### Crystals that contain sulfur: a search by band gap

Our task is to find, among 13 crystals that contain sulfur, a crystal whose band gap is 2.383 eV, within 0.080 eV. We use optB88-vdW in SIESTA and calculate one candidate after another. Before these calculations, the crystal structures had been relaxed with a different method, r2SCAN. For every candidate, the mean atomic mass is known in advance:

```
candidate          mean atomic mass (u)
Cd2TeS (Cm)                       96.12
Ga2TeSeS (Cc)                     75.62
Cd5Se2S3 (Cm)                     81.62
HfSnS4 (Imma)                     70.91
CdHg3SeS3 (Amm2)                 111.17
Zn3TeSeS (Imm2)                   72.46
ZrSnS4 (Imma)                     56.36
ZnS (P6_3mc)                      48.72
ZnCd5S6 (P3m1)                    68.32
Mg3Pb5SeS7 (R3m)                  88.27
TiPbSO2 (P4/mmm)                  63.83
CuPtAsS2 (Cmc2_1)                 79.53
Ga2S3 (C2/m)                      47.13
```

Earlier results tell us something useful about crystals that contain sulfur: when the mean atomic mass is higher, the band gap is mostly smaller. This guides which candidate we pick.

1. We begin with Zn3TeSeS, and the result is 1.201 eV.
2. That is too low, so next we try a crystal with a lower mean atomic mass: ZnS, whose mean atomic mass is 48.72 u. It gives 2.347 eV.

So this is the crystal we were looking for, and the search stops here after two runs.